# Searching among crystals that contain phosphorus for a wanted minimum direct gap

Which of 8 crystals that contain phosphorus has a minimum direct gap of 0.14 eV, within 0.03 eV? To find out, I calculated the minimum direct gap for one candidate at a time. I used TPSS in VASP 6.6.1. The structures used here come from an earlier relaxation with r2SCAN. The following table gives the mean atomic mass of each candidate, which is already known.

\begin{tabular}{lrr}
\hline
candidate & structure & mean atomic mass (u) \\
\hline
Y2CdP2Br2 & R3m & 73 \\
Sc3Al3Ga2P8 & Cmm2 & 38 \\
Li14P2N6O3 & P-3 & 12 \\
KNiPS4 & P4\_2/mnm & 37 \\
ZnCdGe2P4 & I-4 & 56 \\
AlGa3InAs4P & Cm & 68 \\
MgCdPb2P4 & I-4 & 84 \\
K4ZnP2 & C222\_1 & 41 \\
\hline
\end{tabular}

The choice of candidate follows earlier results. For crystals that contain phosphorus, the minimum direct gap mostly falls as the mean atomic mass rises.

First, AlGa3InAs4P is calculated. The result is 0.70 eV. This result is too high. So the next candidate should have a higher mean atomic mass. I chose MgCdPb2P4, with a mean atomic mass of 84 u. It gives 0.15 eV. The target of 0.14 eV is met within the tolerance. The search over crystals took two runs.